The search is for one of 13 crystals of three elements with a transverse speed of sound of 3.078 km/s, give or take 0.060 km/s. Each candidate is calculated in turn with r2SCAN+SOC in the unnamed plane-wave code. We can start from earlier results, which give the following values of mean nearest-neighbour distance for the candidates.

```
candidate     structure  mean nearest-neighbour distance (Å)
VRuSb      half-Heusler                                2.601
NbRuSb     half-Heusler                                2.668
AlIn2Sb3          P-3m1                                2.946
In4PN3            P-43m                                2.238
Sr3BiAs           Pm-3m                                3.173
Al4PN3            P-43m                                1.992
ZnHg2Te3             C2                                2.680
Na2CdGe           F-43m                                3.009
PdRuSi2          P4/mmm                                2.556
PdMoSi2          P4/mmm                                2.594
Sr3BiP            Pm-3m                                3.119
GaIn3N4              Pm                                2.052
Ga3In2Sb5            C2                                2.695
```

Earlier results for crystals of three elements offer a useful guide: those with a larger mean nearest-neighbour distance mostly have a lower transverse speed of sound.

1. Our first calculation, for AlIn2Sb3, gives 1.656 km/s.
2. That is too low, so the next pick has a smaller mean nearest-neighbour distance: PdRuSi2, at 2.556 Å. It gives 2.511 km/s.
3. Drawing a straight line through the last two points suggests a mean nearest-neighbour distance of roughly 2.297 Å. The nearest remaining candidate is In4PN3 (2.238 Å), which gives 2.692 km/s.
4. The result is below the target, so we turn to a crystal with a smaller mean nearest-neighbour distance, namely GaIn3N4 (2.052 Å), which gives 3.118 km/s.

That matches the target of 3.078 km/s, so this crystal is the one the search was after.